Sought: the share of O replaced by S that gives BPO4 (I-4) a maximum zone-centre vibration frequency of 877 cm⁻¹, within 10 cm⁻¹. All runs were made with MACE-MPA-0 in MACE 0.3.16. No settings other than 25, 50, 75 and 100 % were considered in the calculations.

A first run is made at 25 %. It gives 1022 cm⁻¹. A value that was too high was obtained in the first run, which used one of the two extreme settings. The remaining candidates all lay on one side, and 75 % was taken next. The result was 845 cm⁻¹. The results at 25 % and 75 % bracket the target. A run at 50 %, in between, gives 881 cm⁻¹. The target 877 cm⁻¹ is thereby reached within the tolerance, and no further runs were made. An interpolation between the runs gives about 52.8 % for exactly 877 cm⁻¹.